### Na2TaNbO6 (R3): adjusting biaxial strain in the (0001) plane to reach a set band gap

This search aimed to find the biaxial strain in the (0001) plane that brings the band gap of Na2TaNbO6 (R3) to 4.311 eV, within 0.005 eV. All runs used PBE in CP2K. Runs were only possible at -1.5, -0.75, 0, +0.75 and +1.5 %.

The first run, at +1.5 %, gave 4.187 eV. After the first run at the end of the range gave too low a value, the only settings left were on one side of it. We ran 0 % next. The result was 4.277 eV. Drawing a straight line through the last two results put the target near −0.57 %. The closest setting we could use was −0.75 %. It gave 4.301 eV. This moved toward the target without reaching it, so we continued to −1.5 %. The result was 4.314 eV. This was within the tolerance, so the search ended after four runs. Exactly 4.311 eV would lie at about −1.327 %, interpolated between the runs.

The table below lists every run in the order it was carried out.

| strain (%) | band gap (eV) |
|---|---|
| 1.5 | 4.187 |
| 0 | 4.277 |
| −0.75 | 4.301 |
| −1.5 | 4.314 |